Among 12 crystals of space group P3m1, one with a density of 3.5 g/cm³ within 0.3 g/cm³ is the goal. We compute the density candidate by candidate with PBEsol in VASP. For every candidate, the mean atomic mass is available beforehand and appears in the table below.

| candidate | mean atomic mass (u) |
|---|---|
| GdScO3 | 50.0 |
| CaGaSiH | 34.7 |
| BaSrCdAs2 | 97.4 |
| LaGdO3 | 68.8 |
| CdSn2Te2Se | 114.0 |
| CoPb2TeSe2 | 126.5 |
| Zn5PbTe3Se3 | 96.2 |
| CoNiMoSi6 | 42.5 |
| Y2AsN | 66.7 |
| Mg3Zn2CdS6 | 42.4 |
| ZrTaC2 | 74.0 |
| TaMoN | 97.0 |

Earlier results for crystals of space group P3m1 show that those with a higher mean atomic mass mostly have a higher density, and this guides the choice of the next candidate. A calculation for CdSn2Te2Se, the first candidate, yields 6.7 g/cm³. To bring the result down, the next candidate is ZrTaC2, whose mean atomic mass of 74.0 u is lower. It gives 10.4 g/cm³. The result for ZrTaC2 moves away from the target, against the rule of thumb, so the mean atomic mass is not all that matters. The search goes on. To bring the result down, the next candidate is CaGaSiH, whose mean atomic mass of 34.7 u is lower. It gives 3.5 g/cm³. This crystal is the one the search looks for, so the search ends.